Searching among films that contain tantalum for a chosen electron affinity

The task is to find, among 14 films that contain tantalum, a crystal with an electron affinity of 3.3 eV, within 0.1 eV. We calculate the electron affinity for one candidate after another, with HSE06@PBE in GPAW 26.7.0. Before these calculations, the structures were relaxed with a different method, PBEsol.

The table below summarizes the band gap of each candidate, taken from earlier calculations.

```
candidate         crystal structure                     film  band gap (eV)
Li2TaNbO6(11-20)                R-3                    5.2 Å          5.345
TaAgS3(001)                    Pnma                   18.4 Å          1.421
TaGaO4(110)                I4_1/amd                    9.1 Å          5.077
Ta2SbN5(001)                      –  10 Å, Sb at the surface          1.476
Ta3P3Se2O13(100)                  –  10 Å, Se at the surface          2.042
TaInO4(010)                    P2/c                    5.8 Å          4.569
Ta2ZnO6(001)                     C2                   11.7 Å          5.611
LiTaO3(11-20)                   R3c                    5.1 Å          5.670
LiLa2TaO6(010)               P2_1/c                    8.6 Å          5.011
Ba2LaTaO6(010)                 C2/m                    9.1 Å          3.593
LaTaSi2O8(100)                I-4m2                    6.9 Å          5.088
Ta3N5(001)                     Cmcm                    5.1 Å          1.824
TaNbO5(010)                  P2_1/m                    9.6 Å          4.067
Ta3In3Se4O8(001)                  –   8 Å, Se at the surface          1.167
```

To choose among the candidates, we use a trend seen in earlier results for films that contain tantalum: those with a larger band gap mostly show a smaller electron affinity.

Our starting candidate is TaGaO4(110). Its electron affinity turns out to be 3.7 eV. That lies above the target, so we look for a larger band gap. The choice is Ta2ZnO6(001), whose band gap is 5.611 eV, and the result is 1.7 eV. The last two results give a linear estimate. The target should lie at a band gap of about 5.184 eV. Among those left, LaTaSi2O8(100) is closest at 5.088 eV. It yields 3.3 eV. With this, the target of 3.3 eV is met, and the search among the crystals ends.